**SiO2 (rutile): choosing the pressure to reach a given volume per atom**

I searched for the pressure at which the calculated volume per atom of SiO2 (rutile) equals 7.676 Å³ within 0.009 Å³. All runs used LDA in VASP 6.6.1. Only a fixed set of settings could be run, namely 0, 2, 4 and 8 GPa.

A first run at 0 GPa resulted in 7.719 Å³.

The last result was too high, and because pressure lowers the volume per atom, the following run used 2 GPa. It returned 7.670 Å³. This is within the tolerance, so the search ended there after two runs.